For NiCu (I4_1/amd), the volume per atom should be 11.701 Å³, within 0.009 Å³. Which biaxial strain in the (001) plane gives this? EAM calculations in LAMMPS 22 Jul 2025 are used to find out. The choice of setting is limited to 0, +0.75, +1.5 and +2.25 %.

At 0 %, the first run gives 11.579 Å³. At this point the value is too low. The next setting follows from a known fact: stretching a crystal usually gives it more volume. So we take +1.5 %. This gives 11.676 Å³.

The last step went the right way, but not far enough. The next run is at +2.25 %, further on. It gives 11.719 Å³. The results for +1.5 % and +2.25 % bracket 11.701 Å³. Both miss the tolerance. We report +2.25 % as the closest, with 11.719 Å³. A straight line through the two results gives about +1.94 % for the target.